**A target band gap among crystals that contain oxygen**

Using VASP 6.6.1 and LAK, the band gap of 14 crystals that contain oxygen is calculated one candidate at a time until a value of 3.76 eV within 0.20 eV is found.

Values of formation energy from earlier calculations are available for all candidates. They are given below.

```
candidate      structure  formation energy (eV/atom)
K3AuO              Pm-3m                      −1.011
Mg2Bi2O7            C2/m                      −1.542
TaPO5             P4/nmm                      −2.912
AlInCdO4             R3m                      −2.236
Hf2TiSnPb4O12       I4mm                      −2.585
LaYAl2O6          P4/mmm                      −3.604
HfSiO4             P-3m1                      −3.157
BaSrScNbO6            R3                      −3.417
HfSiO4          I4_1/amd                      −3.549
KScHf2O6            Amm2                      −3.481
TiPbSO2           P4/mmm                      −2.005
HfGeO4              R-3m                      −2.448
BaCaTi2O6           Cmcm                      −3.423
YNbO4               Cmmm                      −3.399
```

The choice is guided by earlier results for crystals that contain oxygen, in which a higher formation energy mostly came with a smaller band gap.

A value of 1.60 eV is calculated for the first candidate, AlInCdO4. With the result too low, YNbO4 is calculated next, as its formation energy of −3.399 eV/atom is lower. The value obtained is 2.70 eV. A lower formation energy is sought because the last value is too low. The candidate LaYAl2O6 (−3.604 eV/atom) is taken and gives 3.77 eV. The target of 3.76 eV is met, so this is the crystal that was looked for.